The target was an elastic constant C33 of 154.3 GPa, within 10.0 GPa, among 12 crystals that contain oxygen. Calculations used MACE-MPA-0 in MACE, one candidate at a time. For reference, the candidates' volumes per atom from earlier calculations were as follows.

```
candidate    structure  volume per atom (Å³)
Sr2LaRuO6          R-3                15.121
Sc2AlRuO6          R-3                10.734
Cd3BiO8           R-3m                18.759
Mg3ZnO4           P3m1                12.225
Zn3CdO4         P4/mmm                11.160
BaSrRuO4          I4mm                14.983
Na2ZrMoO6           R3                12.715
La2YAl3O9       P4/mmm                10.828
Sc3ZnGaCdO8        R3m                12.458
Al2TeO6       P4_2/mnm                 9.943
AlFeO3             R3c                 9.656
Pt3PO4F3            R3                17.321
```

For crystals that contain oxygen, earlier results indicated that the elastic constant C33 was mostly lower when the volume per atom was larger. Candidates were picked on that basis. Candidate 1, Mg3ZnO4, gave an elastic constant C33 of 200.0 GPa. The result lay above the target. The next candidate, Na2ZrMoO6, had a larger volume per atom (12.715 Å³) and gave 146.7 GPa. With this result inside the tolerance, the crystal was identified and no further candidates were examined. The search used two runs.